Which of 11 crystals of two elements has a volume per atom of 22.55 Å³, to within 0.70 Å³? The volume per atom is calculated with AM05 in GPAW, one candidate at a time.

The mean atomic mass of each candidate is already known and is listed below.

```
candidate,structure,mean atomic mass (u)
NbW,rock salt,138
TiSe,CsCl type,63
ZrC,zinc blende,52
MoP,WC type,63
NaBi,P4/mmm,116
SbAs,R3m,98
RuB2,Pmmn,41
AlO,CsCl type,21
CsI,CsCl type,130
SiO2,R32,20
MoSe2,P6_3/mmc,85
```

In earlier results for crystals of two elements, the volume per atom was mostly larger where the mean atomic mass was higher. This rule, limited to crystals of two elements, informs the selection.

First candidate: MoP. It gives 14.06 Å³.

The result falls short. Choosing a higher mean atomic mass leads to SbAs (98 u), which gives 25.17 Å³.

Linear estimate from the last two results: a mean atomic mass of about 90 u. The closest remaining candidate is MoSe2, at 85 u. It gives 22.53 Å³.

The crystal matches the target of 22.55 Å³, so no further crystals need checking.